At which biaxial strain in the (111) plane does the density of FeSi (P2_13) reach 6.26 g/cm³, within 0.02 g/cm³? We answer this with r2SCAN calculations in GPAW 26.7.0. The choice of setting is limited to -2, -1, 0, +1 and +2 %.

A first calculation at 0 % yields 6.44 g/cm³. So far the value is too high. We know that stretching a crystal usually lowers its density. The search therefore moves to +2 % and obtains 6.25 g/cm³. The result meets the target of 6.26 g/cm³ within the tolerance. The search ends after two runs.